Finding the biaxial strain in the (001) plane for a target mean nearest-neighbour distance in In3As2N (Imm2)

The goal is a mean nearest-neighbour distance of 2.3509 Å for In3As2N (Imm2), within 0.0007 Å. The setting varied is the biaxial strain in the (001) plane. Calculations use WC in SIESTA. The available settings are limited to 0, +1, +2 and +3 %.

At 0 %, the first run gives 2.3469 Å. The current value is too low. It is known that stretching a crystal usually moves its atoms apart. The search therefore moves to +1 %, which gives 2.3514 Å.

The target of 2.3509 Å is reached within the tolerance. The search stops after two runs. The exact target of 2.3509 Å corresponds to about +0.89 %, interpolated from the runs.